My question here is which of 12 crystals that contain antimony reaches a maximum zone-centre phonon frequency without LO shift of 548.9 cm⁻¹, with a tolerance of 30.0 cm⁻¹. I answered it by calculating candidates one after another with SevenNet-0+D3(BJ) in SevenNet. The following table shows the mean atomic mass for each candidate, known in advance.

| candidate | structure | mean atomic mass (u) |
|---|---|---|
| TaZnSbO6 | F-43m | 52 |
| ScSb3Te3Se3 | R3m | 103 |
| InSbTeSe2 | R3m | 104 |
| Sb2Te3 | Pnma | 125 |
| GaSbTeSe2 | R3m | 95 |
| SrTaSbO6 | F-43m | 54 |
| AlInSbAs | Pmm2 | 85 |
| Al4BiSb3 | P-4m2 | 85 |
| BiSbTe3 | Cm | 143 |
| AlIn6Sb7 | R3 | 112 |
| GaBSb2 | P-4m2 | 81 |
| AlGaIn2Sb4 | R3m | 102 |

My choice is guided by earlier results for crystals that contain antimony, in which those with a higher mean atomic mass mostly show a lower maximum zone-centre phonon frequency without LO shift.

I began with AlInSbAs, for which the maximum zone-centre phonon frequency without LO shift comes out as 311.4 cm⁻¹. As the value is too low, I went on to SrTaSbO6, whose mean atomic mass of 54 u is lower. The calculation gives 911.0 cm⁻¹. The straight line through the previous two points meets the target at a mean atomic mass near 73 u. I chose GaBSb2, at 81 u, as the nearest remaining candidate and found 536.2 cm⁻¹. This is the crystal I was looking for, so the search ends here, after three runs.